Target: a maximum gap near the Fermi level of 3.1 eV, within 0.1 eV. Candidates: 8 point defects in crystals that contain aluminium. Method: LDA in the unnamed plane-wave code, one candidate per run.

Earlier calculations provide the following values of distance to the site's neighbours.

```
candidate   crystal structure                      defect  mean distance to neighbours (Å)
YScAl2O6                   R3  Hg-doped, cell of 40 atoms                           2.2624
GaAlAs2                 P-4m2  Si-doped, cell of 32 atoms                           2.3839
AlGaCu2Se4                I-4  As-doped, cell of 32 atoms                           2.3415
AlGa3P4                 P-43m  Si-doped, cell of 32 atoms                           2.2665
Sr2TaAlO6               Fm-3m                     8.33% S                           2.3371
AlGaO3                    R3c                    12.5% Si                           1.8131
Al2AsP                   P3m1   S-doped, cell of 48 atoms                           2.4275
Al2Ga2As3P                R3m  Ge-doped, cell of 32 atoms                           2.4349
```

For point defects in crystals that contain aluminium, distance to the site's neighbours and maximum gap near the Fermi level mostly move in opposite directions in earlier results. A larger distance to the site's neighbours therefore suggests a smaller maximum gap near the Fermi level. A first calculation, for Hg-doped YScAl2O6, gives 3.5 eV. Too high, so a crystal with a larger distance to the site's neighbours is tried: As-doped AlGaCu2Se4, at 2.3415 Å, which gives 0.6 eV. Linear estimate: a distance to the site's neighbours of about 2.2733 Å. Nearest remaining candidate: Si-doped AlGa3P4, at 2.2665 Å. Result: 1.3 eV. The search found no matching crystal. Judging by the results and the guiding rule, the wanted distance to the site's neighbours lies between 2.2624 Å and 2.2665 Å. The untried candidates all fall outside these limits. Of the computed crystals, Hg-doped YScAl2O6 came nearest, at 3.5 eV.